Using VASP 6.6.1 with r2SCAN, runs for Li3SbS3 (R-3) at different values of biaxial strain in the (0001) plane are made until the effective electron mass comes within 0.02 mₑ of 0.75 mₑ. Only -2, -1, 0, +1 and +2 % are available as settings for the runs.

Run 1, at 0 %, comes out at 0.86 mₑ. Above target so far. To find out which way to go, the next run is at +1 % and gives 0.94 mₑ.

Drawing a straight line through the two latest results puts the target at about -1.4 %, so -1 % is used as the nearest available setting. Result: 0.80 mₑ. Fitting a straight line to the last pair of runs points to about -1.7 %. At -2 %, the nearest setting on offer, the result is 0.75 mₑ. This meets the tolerance. Search finished.